Determination of the strain along [0001] under uniaxial stress at which HfN (NiAs type) attains a target density

The question addressed here was at which strain along [0001] under uniaxial stress the density of HfN (NiAs type) would equal 13.281 g/cm³ to within 0.010 g/cm³. It was answered with revPBE calculations in GPAW. The grid of settings comprised 0, +1.2, +2.4 and +3.6 % only.

A first calculation was made at 0 % and gave 13.383 g/cm³. Because stretching a crystal usually lowers its density, and the result up to that point was too high, +2.4 % was chosen next. It gave 13.184 g/cm³. From the last two points, a linear estimate put the target at roughly +1.2 %. The closest setting, +1.2 %, was used next and gave 13.281 g/cm³. The value was within the tolerance, and the search was complete after three runs.